Calculations with r2SCAN, run in the unnamed code, are used here to find the strain along [11-20] under uniaxial stress that brings the density of YScIn2N4 (R-3m) to 6.96 g/cm³ within 0.01 g/cm³. Here the choice is restricted: a run can be set up at -4.5, -3, -1.5 and 0 %, but nowhere else.

The first run, at 0 %, gives 6.81 g/cm³. It is well established that stretching a crystal usually lowers its density. Given that the current value is too low, −1.5 % is the natural next choice, and it yields 6.86 g/cm³. By a linear estimate from the last two runs, the target lies near −4.5 %. The run at −4.5 %, the nearest setting available, gives 6.96 g/cm³. That meets the target within the tolerance, so no further runs are needed.